## Looking through crystals of four elements for a given band gap

Our task is to find, among 12 crystals of four elements, a crystal with a band gap of 0.939 eV, within 0.200 eV. Each candidate gets its own HSE06 calculation in the unnamed plane-wave code. We don't relax the structures in these runs. That step uses PBE, a different method, and happens first. For each candidate, the mean atomic mass is already known. Here it is:

| candidate | mean atomic mass (u) |
|---|---|
| Nb4MoCN4 (R3m) | 53.56 |
| Ba2MgTeO6 (Fm-3m) | 52.26 |
| CaSn2PbO6 (P4/mmm) | 58.07 |
| NbPtSe2S2 (Imm2) | 85.01 |
| KLiNb2O6 (R3m) | 32.78 |
| AlCuSb4O12 (P2/m) | 42.75 |
| Al2GaTe2S2 (Pm) | 63.29 |
| BaCaTi2O6 (P4/mmm) | 36.91 |
| LuYSc2O6 (P4/mmm) | 44.98 |
| GaIn2As2N (Imm2) | 77.20 |
| Cs2Cd2I3Cl3 (P-4m2) | 97.77 |
| Si2GeSnO8 (C2) | 31.29 |

Earlier results for crystals of four elements show that those with a higher mean atomic mass mostly have a smaller band gap. We use that to pick which candidate to try.

The first candidate is GaIn2As2N, which gives 0.000 eV. That lands too low. We choose CaSn2PbO6, which has a lower mean atomic mass of 58.07 u, and get 2.900 eV. We take a linear estimate through the last two results: a mean atomic mass of about 71.01 u. The best match left is Al2GaTe2S2, at 63.29 u, which gives 0.903 eV. Here we find it: this is the crystal we are after.